**A crystal with a target effective electron mass among crystals that contain yttrium**

I wanted to find, among 12 crystals that contain yttrium, one with an effective electron mass of 0.49 mₑ give or take 0.01 mₑ. Each candidate was calculated in turn with PBEsol in SIESTA. Before these calculations, the geometries had already been relaxed with r2SCAN.

For each candidate, the band gap is known from earlier calculations and is shown below.

```
candidate	band gap (eV)
YAl2Ga3N6 (P-4m2)	1.64
YScO3 (Cm)	3.75
Y3AlN4 (Pm)	1.78
YScAl2O6 (P2_1/c)	3.15
Y2ScInN4 (P4mm)	0.34
LaYAl2O6 (P2_1/c)	3.22
LuYGe2O7 (C2)	3.83
YIn4N5 (C2/m)	0.38
LaYIn2O6 (P3m1)	1.48
LuYAl2O6 (P2_1/c)	2.76
YSc2InN4 (Cmmm)	0.69
Y4SiO8 (C2/m)	3.35
```

For crystals that contain yttrium, earlier results show that those with a larger band gap mostly have a larger effective electron mass, so I used that to guide the choice.

First I calculated YScO3 and got 2.19 mₑ. Since the value is too high, the next choice is Y2ScInN4, whose band gap is smaller at 0.34 eV. The result is 0.21 mₑ. The straight line through the last two points hits the target around a band gap of 0.82 eV. YSc2InN4 is closest among the rest, with 0.69 eV, and gives 0.28 mₑ. Fitting a straight line to the last two results, the target should be at a band gap of roughly 1.74 eV. The closest remaining candidate is Y3AlN4 (1.78 eV), which gives 0.34 mₑ. The value is too low, so LuYAl2O6 is tried next for its larger band gap of 2.76 eV. It gives 0.39 mₑ. That is too low. The next candidate has a larger band gap. It is YScAl2O6, at 3.15 eV, and it gives 0.49 mₑ. This crystal is the one I was searching for.